### Worked example: which thickness of a film with (11-20) faces yields the wanted mean nearest-neighbour distance for MgZnSeS (P3m1)

We want the thickness of a film with (11-20) faces at which MgZnSeS (P3m1) has a mean nearest-neighbour distance of 2.338 Å. A deviation of up to 0.002 Å is acceptable. The calculations use PBEsol in VASP 6.6.1. The allowed settings are 4, 6, 8 and 10 Å, and no others.

Start with a run at 8 Å. This gives 2.365 Å. We are above the target. To find the direction, we make a second run at 10 Å. It yields 2.375 Å. Going that way made things worse. So we go the other way, to 4 Å, and obtain 2.337 Å. The tolerance is met. The search took three runs.